The question is which biaxial strain in the (0001) plane brings the volume per atom of SiO2 (P3_121) to 13.149 Å³, within 0.020 Å³. Each run uses PBE in GPAW. The search is limited to runs at -1.5, -1, -0.5 and 0 %.

The first run, at −1.5 %, gives 13.045 Å³.

The value so far is too low. Since stretching a crystal usually gives it more volume, the next run uses −1 %, which gives 13.159 Å³. That meets the target of 13.149 Å³ within tolerance. The search stops here, after two runs.